Question: which of 12 crystals of four elements has an effective hole mass of 1.56 mₑ, within 0.06 mₑ? We calculate the effective hole mass with optB88-vdW in SIESTA, one candidate at a time. The crystal structures were relaxed beforehand with rev-vdW-DF2, a different method from the one used here.

From earlier calculations, the minimum direct gap of each candidate is already known:

| candidate | structure | minimum direct gap (eV) |
|---|---|---|
| YGa2BN4 | P3m1 | 1.7 |
| Ge2Sn2TeSe3 | Pm | 0.7 |
| SnPbCl2O2 | Pc | 2.4 |
| Sc3BiTe4Se2 | R3m | 0.7 |
| AlGa2BN4 | P3m1 | 2.7 |
| MgCdSn2O4 | P4mm | 1.1 |
| Al2GaBN4 | Pmm2 | 2.5 |
| ScGe2SbS5 | P3m1 | 0.9 |
| BiSbTe2S | Cm | 0.6 |
| Ga2InBN4 | P3m1 | 1.0 |
| ScGa2BN4 | P3m1 | 2.3 |
| WMo3Te2Se6 | P3m1 | 1.0 |

Earlier results on crystals of four elements link the two properties. Where the minimum direct gap is larger, the effective hole mass is mostly larger as well, and this guides which candidate to try.

The first run, for WMo3Te2Se6, gives 1.22 mₑ. Too low, so we go to a larger minimum direct gap: YGa2BN4 (1.7 eV), which gives 1.57 mₑ. That fits, so the search stops with this crystal after two runs.